The task is to find, among 13 crystals of three elements, a crystal whose minimum direct gap is 0.758 eV to within 0.090 eV. Candidates are computed one by one with LDA in Quantum ESPRESSO. We take the structures as relaxed with PBEsol, a separate method from the one behind the tabulated values. As a guide, the following table lists the mean atomic mass of each candidate, which is known beforehand.

| candidate | structure | mean atomic mass (u) |
|---|---|---|
| Al2InN3 | Cc | 35.1 |
| Al3AsP2 | Imm2 | 36.3 |
| TiSiO4 | P6_3mc | 23.3 |
| HfSn3O8 | P-4m2 | 55.2 |
| GaIn3O6 | R3 | 51.0 |
| AlIn3N4 | Pmm2 | 53.4 |
| ZnPbS2 | Cm | 84.2 |
| GaInO3 | R3c | 46.5 |
| In2Si2O7 | C2/m | 36.2 |
| Mg2Zn3O5 | R3m | 32.5 |
| SiGeO4 | P-42_1m | 27.5 |
| InCuO2 | P6_3/mmc | 52.6 |
| Tl3SbS3 | R3m | 118.7 |

In earlier results for crystals of three elements, candidates with a higher mean atomic mass have mostly had a smaller minimum direct gap, which points the search in a useful direction.

Our first choice is GaIn3O6. Its minimum direct gap is 1.409 eV.

To bring the value down, we pick AlIn3N4, whose mean atomic mass of 53.4 u is higher. This yields 0.238 eV.

Too low. The next candidate, InCuO2, has a lower mean atomic mass (52.6 u) and gives 0.720 eV.

The calculation for InCuO2 gives 0.720 eV, which is within the tolerance. The search took three runs.